### Crystals of two elements and their shear moduli: finding a match

We have 13 crystals of two elements and want one whose shear modulus is 184.17 GPa, plus or minus 4.00 GPa. One candidate at a time, we calculate it with PET-OMAD-S in UPET. So before starting, here is the mean nearest-neighbour distance of each candidate, as found in earlier calculations.

| candidate | mean nearest-neighbour distance (Å) |
|---|---|
| Ag2Te (Cmce) | 2.845 |
| Ga4Ag3 (I4/mmm) | 2.850 |
| RuSe2 (Pa-3) | 2.459 |
| BaSe (rock salt) | 3.281 |
| Nb3Al (Pm-3n) | 2.649 |
| PdSb (NiAs type) | 2.741 |
| MgSe (R3m) | 2.569 |
| Ga2Pt (antifluorite) | 2.563 |
| ZnS (wurtzite) | 2.319 |
| NbN (I4_1md) | 2.212 |
| TiAs (rock salt) | 2.561 |
| YCu (CsCl type) | 2.965 |
| Mg3Pt2 (P6_3/mmc) | 2.649 |

We can lean on what is known for crystals of two elements. There, those with a larger mean nearest-neighbour distance have mostly shown a lower shear modulus, and this guides the choice.

Let's begin with RuSe2. Its shear modulus is 100.88 GPa.

Since that's too low, we look for a smaller mean nearest-neighbour distance. For NbN the mean nearest-neighbour distance is 2.212 Å, and the result is 184.12 GPa.

Since the result is within the tolerance of the target value, this is the crystal we wanted.